To find the thickness of a film with (11-20) faces for which the mean nearest-neighbour distance of CoCu (WC type) is 2.3491 Å (within 0.0010 Å), I ran a series of PBEsol calculations in Quantum ESPRESSO. Only 4.9, 6.1, 7.4 and 8.6 Å can be used as settings.

At 8.6 Å, the first calculation yields 2.3681 Å. First run: an extreme setting, and the value is too high. There is nothing further out in that direction, so the search moves the other way. 7.4 Å gives 2.3629 Å.

The last step went in the right direction but not far enough, so I continued to 6.1 Å. It gives 2.3590 Å. The change was in the right direction but too small. Going further, to 4.9 Å, gives 2.3487 Å. This falls within the tolerance, which ends the search after four runs.